### Screening crystals that contain arsenic for a required transverse speed of sound

We look among 11 crystals that contain arsenic for one with a transverse speed of sound of 2.34 km/s, to within 0.08 km/s. Each candidate is calculated separately with MACE-MPA-0 in MACE. The candidates and their known mean atomic mass are listed below.

| candidate | structure | mean atomic mass (u) |
|---|---|---|
| Al2Ga3As2N3 | R3m | 45.5 |
| SrNiWAs2 | I-4m2 | 96.0 |
| AlGa3Sb3As | Cm | 84.5 |
| TiNbAsC | P4/mmm | 56.9 |
| Ga8Sb3As3P2 | P3m1 | 75.6 |
| NiAs2 | fluorite | 69.5 |
| In2CuAsSe2 | I-4m2 | 87.7 |
| K2TaAsO6 | Fm-3m | 43.0 |
| AlBAsN | Pmc2_1 | 31.7 |
| In2SbAs | P-4m2 | 106.6 |
| Al6As3P2N | P31m | 38.6 |

We rely on a trend seen earlier for crystals that contain arsenic: where the mean atomic mass is higher, the transverse speed of sound is mostly lower. This helps decide which candidate comes next.

1. The calculation for Ga8Sb3As3P2, our first candidate, returns 2.43 km/s.
2. That is above the target, so the next candidate should have a higher mean atomic mass: AlGa3Sb3As, whose mean atomic mass is 84.5 u. It gives 2.30 km/s.

That result is within the tolerance, so this crystal is the one sought.